Using PBE in Quantum ESPRESSO 7.5, we search for the pressure at which Cr3Si (Pm-3n) has a density of 6.819 g/cm³, to within 0.020 g/cm³. Calculations are available only at 0, 4, 8 and 16 GPa.

The first run, at 0 GPa, gives 6.626 g/cm³. It is known that pressure raises the density. As the result was too low, the search moved to 8 GPa and obtained 6.832 g/cm³. This result lies within the tolerance, which ends the search after two runs. By interpolating between the runs, we estimate that exactly 6.819 g/cm³ corresponds to about 7.50 GPa.